Among 8 crystals of space group R32, we looked for one with a volume per atom of 9.7 Å³, allowing 0.1 Å³, and evaluated the candidates one by one with PBEsol in ABINIT 10.8.3. The candidates and their known mean atomic mass are as follows.

| candidate | mean atomic mass (u) |
|---|---|
| AlInO3 | 38.0 |
| YAl2GaO6 | 30.9 |
| LuYAl2O6 | 41.4 |
| YGaO3 | 41.3 |
| MgGeO3 | 29.0 |
| YInO3 | 50.3 |
| YAlO3 | 32.8 |
| AlGaO3 | 28.9 |

The choice is guided by earlier results for crystals of space group R32, in which a higher mean atomic mass mostly came with a larger volume per atom. For YInO3, the first candidate, the volume per atom is 13.6 Å³. The result exceeds the target, so the next choice was MgGeO3, with its lower mean atomic mass of 29.0 u. It gives 9.7 Å³. The result falls within the tolerance, so this is the crystal the search was looking for.